Problem: find the pressure for which the lattice parameter c of LuYAl2O6 (P4/mmm) equals 7.3219 Å within a tolerance of 0.0070 Å. Calculations use r2SCAN in VASP 6.6.1. Consider only 0, 4, 8 and 16 GPa, since runs at any other setting are not possible here.

The first run, at 4 GPa, gives 7.2781 Å. The current result is too low. It is known that pressure usually shortens the lattice parameters. The search therefore moves to 0 GPa, which gives 7.3197 Å. The value is accepted. In total, two runs were made.